**Looking through crystals of space group P4/mmm for the right longitudinal speed of sound**

To find which of 12 crystals of space group P4/mmm has a longitudinal speed of sound within 0.10 km/s of 5.99 km/s, I calculated the candidates in turn with PET-OMat-S, using UPET. I already had the mean nearest-neighbour distance of every candidate from previous calculations, listed below.

```
candidate   mean nearest-neighbour distance (Å)
Ca2SnPI3                                   3.09
CoMoSi2                                    2.53
Zr2ZnPd                                    2.90
AlGeAsSe                                   2.71
InAuPd2                                    2.86
TiInN2                                     2.23
ZnCdO2                                     2.29
TiAgIr2                                    2.76
Mn2AlCo4Ge                                 2.47
MnCoPt6                                    2.75
TiNb2Mo3                                   2.78
Al4CuPd                                    2.54
```

For crystals of space group P4/mmm, previous results suggest that a larger mean nearest-neighbour distance tends to mean a lower longitudinal speed of sound, and I picked candidates accordingly.

The first candidate was Zr2ZnPd. Its longitudinal speed of sound is 4.36 km/s.

That was too low. I tried CoMoSi2 next, with a mean nearest-neighbour distance of 2.53 Å, which is smaller, and found 6.53 km/s.

The last two points, on a straight line, suggest a mean nearest-neighbour distance of about 2.62 Å. Among those left, Al4CuPd is nearest with 2.54 Å. It came out at 5.92 km/s.

So this is the crystal I was looking for, and I stopped after three runs.